# The band gap of crystals that contain lead and a search for a target value

Which of 13 crystals that contain lead has a band gap of 0.7 eV, within 0.1 eV? I calculate the band gap with LAK in VASP 6.6.1, one candidate at a time. The crystal structures used here had already been relaxed with PBEsol.

I do not need to calculate the mean atomic mass. It is known for all candidates and listed here.

| candidate | structure | mean atomic mass (u) |
|---|---|---|
| SrSn2PbSe6 | P4/mmm | 101 |
| SiPbBi2 | P3m1 | 163 |
| SnPb4TeSe4 | R3m | 139 |
| La2SnPbO6 | R-3 | 70 |
| PbF2 | Pnma | 82 |
| Ti2SnPbO6 | P4/mmm | 52 |
| NbPb2SbO6 | Pmm2 | 73 |
| ScPbSe2 | P4/mmm | 103 |
| Ba2ZrPbO6 | P4/mmm | 67 |
| LaGaPb | P6_3/mmc | 139 |
| PtPb4 | P4/nbm | 205 |
| ZrTi2Pb3O9 | Cmmm | 64 |
| SiGePb2O8 | P-4m2 | 54 |

Within crystals that contain lead, the earlier data show that a higher mean atomic mass usually means a smaller band gap. This guides which crystal I look at next. First I calculate La2SnPbO6, which gives 2.8 eV. Since the value is too high, I choose a crystal with a higher mean atomic mass, namely SnPb4TeSe4 at 139 u. Its result is 0.7 eV. With this crystal I have found the one with 0.7 eV, after two runs in all.